## Search over biaxial strain in the (0001) plane for a target density in HfW3C2 (P6_3/mmc)

The question for this part of the work was at what biaxial strain in the (0001) plane the density of HfW3C2 (P6_3/mmc) comes to 15.70 g/cm³, within 0.03 g/cm³. We answered it with PBEsol calculations in Quantum ESPRESSO. Only the settings -2, -1, 0, +1 and +2 % were available for runs, and no values between them have been computed.

The first run, at 0 %, gave 15.86 g/cm³.

Since stretching a crystal usually lowers its density, and the value found so far was too high, the search shifted to +2 %, where the result was 15.53 g/cm³.

Drawing a straight line through the two most recent results puts the target near +1.0 %. We therefore chose +1 %, which is as close as the settings allow, and found 15.69 g/cm³.

This lies within the tolerance, so the search ended here after three runs.